# Setting the volume per atom of HfSiC2 (P6_3mc) by variation of biaxial strain in the (0001) plane

Target for this series: a volume per atom of 12.72 Å³ for HfSiC2 (P6_3mc), within 0.02 Å³, by adjusting the biaxial strain in the (0001) plane. Calculations are done with PET-OMAD-S in UPET 0.3.1. No settings other than -2.25, -1.5, -0.75 and 0 % could be computed in this series.

The series began at -0.75 %, with a result of 12.94 Å³.

The present result is too high, and because stretching a crystal usually gives it more volume, the appropriate side of the range is clear. The next run, at -1.5 %, returned 12.84 Å³.

A linear estimate from the last two results places the target near -2.40 %. The run at -2.25 %, the closest setting available, gave 12.73 Å³.

The result agrees with the target of 12.72 Å³ within the tolerance, so no further runs are needed. The search took three runs.